## Finding, among crystals of space group P-6m2 that contain selenium, a crystal that meets a required density

The question here is which of 12 crystals of space group P-6m2 that contain selenium has a density of 7.8 g/cm³, within 0.1 g/cm³. The density is calculated with LDA in SIESTA 5.4.2, for one candidate at a time. The candidates are listed below together with their mean atomic mass, which is known already.

```
candidate  mean atomic mass (u)
Cu2TeSe                      83
In4Se3S                      91
Mo2Te3Se                    109
Mn2TeSe                      79
MgZnSe2                      62
NaGaTeSe                     75
NbBiSe4                     103
Mo2Te2SeS                    93
Mg4Se3S                      46
WMoSe4                       99
TaSnSe4                     103
Mg2TeSe                      64
```

In earlier results for crystals of space group P-6m2 that contain selenium, the mean atomic mass and the density have mostly risen together, so that a higher mean atomic mass points to a higher density. This serves as a guide for the search.

The first candidate is NbBiSe4, whose density comes out as 7.2 g/cm³.

The value is below the target, and the next candidate is therefore Mo2Te3Se, whose mean atomic mass of 109 u is higher. Its result is 7.9 g/cm³.

This meets the target 7.8 g/cm³ within the tolerance, and the search among the crystals concludes after two runs.